## Which biaxial strain in the (0001) plane gives CdHgSeS (P3m1) the density we want

The target is a density of 6.749 g/cm³ for CdHgSeS (P3m1), within 0.010 g/cm³. I varied the biaxial strain in the (0001) plane and calculated each setting with LDA in Quantum ESPRESSO 7.5. I can only run it at -1, 0, +1 and +2 %.

I started at +1 %. That gives 6.721 g/cm³. Right now the value is too low. Since stretching a crystal usually lowers its density, I moved to 0 %. The value there is 6.790 g/cm³. Between the neighbouring settings 0 % and +1 %, the result passes through 6.749 g/cm³. Neither of them lands within the tolerance, though. +1 % comes closest, with 6.721 g/cm³. If the result changed linearly between them, the target would sit at roughly +0.6 %.